**Target density of states near the Fermi level of NiPdSi (Amm2) and the thickness of a film with (010) faces that yields it**

We search for the thickness of a film with (010) faces at which the density of states near the Fermi level of NiPdSi (Amm2) reaches 0.300 states/eV per atom within 0.005 states/eV per atom, using r2SCAN calculations in the unnamed plane-wave code. We relax all crystal structures with PBEsol before these calculations. The available settings are limited to 5.6, 11.2, 16.9 and 22.5 Å.

We start at 22.5 Å and obtain 0.282 states/eV per atom. Since the first run starts from the edge of the range and gives too low a value, the search can only move one way. The run with 16.9 Å follows and gives 0.297 states/eV per atom. This lies within the tolerance of the target, and the search ends here.